# Which of the films that contain gallium has the wanted band gap

Out of 14 films that contain gallium, we want the one with a band gap of 0.299 eV, within 0.070 eV. Calculations use r2SCAN in VASP and treat one candidate at a time.

The table below lists the mean nearest-neighbour distance for each candidate, taken from earlier calculations.

| candidate | crystal structure | film | mean nearest-neighbour distance (Å) |
|---|---|---|---|
| AlGaPN(11-20) | P3m1 | 7.0 Å | 1.978 |
| Ga5P4N(100) | Imm2 | 7.4 Å | 2.163 |
| GaSb(100) | I-4m2 | 10.9 Å | 2.883 |
| GaCuS2(110) | I-42d | 5.6 Å | 2.228 |
| GaB2N3(100) | Imm2 | 5.4 Å | 1.557 |
| GaIn2AsP2(010) | Imm2 | 6.1 Å | 2.455 |
| GaInAs2(100) | Pmn2_1 | 12.4 Å | 2.486 |
| Ga4Sb3As(010) | Cm | 4.3 Å | 2.511 |
| Al4GaSb5(100) | Imm2 | 6.5 Å | 2.662 |
| Al2GaSb2As(100) | Imm2 | 6.4 Å | 2.521 |
| Al2GaInSb4(010) | Cm | 4.4 Å | 2.640 |
| AlGa4P5(11-20) | R3m | 7.7 Å | 2.330 |
| Al3Ga2As5(11-20) | R3m | 8.0 Å | 2.432 |
| GaInP2(11-20) | P3m1 | 8.0 Å | 2.379 |

Among films that contain gallium, a larger mean nearest-neighbour distance has so far mostly gone with a smaller band gap. This guides the choice of the next candidate.

The first candidate is Al2GaInSb4(010), and its band gap comes out as 1.474 eV.

That is too high, so the next candidate has a larger mean nearest-neighbour distance: GaSb(100), with 2.883 Å. It gives 0.000 eV.

The result is below target, so Al4GaSb5(100), with a smaller mean nearest-neighbour distance of 2.662 Å, is next. It gives 0.276 eV.

This is the crystal that meets the target of 0.299 eV, so the search is complete.